We search 10 crystals of two elements for an effective electron mass of 2.358 mₑ, allowing a tolerance of 0.090 mₑ. Each candidate is treated individually with VASP 6.6.1 at the rVV10 level. The following table gives the minimum direct gap of the candidates, taken from previous calculations.

| candidate | structure | minimum direct gap (eV) |
|---|---|---|
| SnO | Cmce | 1.63 |
| HfCl4 | P2/c | 3.80 |
| WTe2 | P6_3/mmc | 0.89 |
| SnS | Pnma | 1.05 |
| InS | R-3m | 0.34 |
| HfS2 | CdI2 type | 1.84 |
| Al2Se5 | C2/m | 1.39 |
| C5F4 | P2_1/c | 2.90 |
| MoSe2 | R3m | 1.37 |
| SnF4 | C2/c | 2.72 |

As earlier results for crystals of two elements show, candidates whose minimum direct gap is larger usually have an effective electron mass that is larger as well. The search is steered by this trend.

1. The first candidate is WTe2, with a calculated effective electron mass of 0.457 mₑ.
2. The result being too low, the search proceeds to HfS2, whose minimum direct gap of 1.84 eV is larger. It returns 0.624 mₑ.
3. With the result too low, SnF4 is selected for its larger minimum direct gap (2.72 eV). Its calculated value is 0.476 mₑ.
4. The result for SnF4 moved away from the target, contrary to the rule of thumb, indicating that the minimum direct gap is not the only factor. The search continues. With the result too low, HfCl4 is selected for its larger minimum direct gap (3.80 eV). Its calculated value is 2.360 mₑ.

This identifies the crystal sought, and no further candidates need to be examined.